This entry documents a search among 13 crystals of space group Cccm for a mean nearest-neighbour distance of 2.70 Å (tolerance 0.02 Å), evaluating candidates individually with r2SCAN in VASP 6.6.1. Listed below is the mean atomic mass of each candidate, which is known beforehand.

| candidate | mean atomic mass (u) |
|---|---|
| BeS2 | 24 |
| YSc2AlN4 | 33 |
| BaGa2Te4 | 112 |
| HfCoNiSi2 | 70 |
| HfNiIrSi2 | 97 |
| ZrHfTi2N4 | 53 |
| CaGa2Te4 | 99 |
| Mo | 96 |
| Ga2PbTe4 | 122 |
| ScGeBiTe4 | 120 |
| W | 184 |
| SrIn2Se4 | 90 |
| Sc2GeS4 | 42 |

Among crystals of space group Cccm, a higher mean atomic mass has mostly gone with a larger mean nearest-neighbour distance in earlier results, and the search uses this as a guide.

The search starts with YSc2AlN4, which gives 2.19 Å. This result is too low. A crystal with a higher mean atomic mass is therefore next. This is BaGa2Te4, with a mean atomic mass of 112 u. It gives 2.77 Å. On a straight line through the last two points, the target corresponds to a mean atomic mass of approximately 102 u. The nearest remaining crystal, CaGa2Te4 (99 u), gives 2.74 Å. A straight line through the last two results puts the target at a mean atomic mass of about 82 u. Of the remaining candidates, SrIn2Se4 comes nearest (90 u) and gives 2.68 Å. The result is close enough to 2.70 Å, so this is the crystal that was looked for. The search took four runs.